At which strain along [010] under uniaxial stress does the transverse strain of CoNi3Si2Ge2 (Pm) reach −1.042 %, within 0.100 %? To answer this I ran calculations with PBEsol in VASP. The calculations can only be carried out at -3, -1.5, +1.5 and +3 %, so the answer is limited to these settings.

The first run, at −3 %, gave 1.355 %. With the result too high, I relied on the fact that a crystal that is stretched in one direction usually shrinks across it. That points towards +1.5 %, which gave −0.679 %.

Drawing a straight line through the last two results, one arrives at about +2.3 %. The closest setting available is +3 %, and it gave −1.335 %. Neither +1.5 % nor +3 % gives a result within the tolerance, although these two settings are neighbours and their results lie on either side of −1.042 %. Of the two, +3 % comes closest with −1.335 %. Interpolating linearly between them would put −1.042 % at about +2.3 %.